Finding the biaxial strain in the (110) plane at which Co (fcc) reaches a given density

The question is at which biaxial strain in the (110) plane the density of Co (fcc) reaches 8.880 g/cm³, within 0.009 g/cm³. I answered it with PBE calculations in GPAW. Runs are possible only at -0.5, 0, +0.5 and +1 %.

The first run, at 0 %, gives 8.940 g/cm³. The value so far is too high. Since stretching a crystal usually lowers its density, the next run was +1 %, which gave 8.819 g/cm³.

Drawing a straight line through the last two results puts the target near +0.50 %. I ran the nearest setting, +0.5 %, and got 8.880 g/cm³. That is within the tolerance of the target, so the search ends here.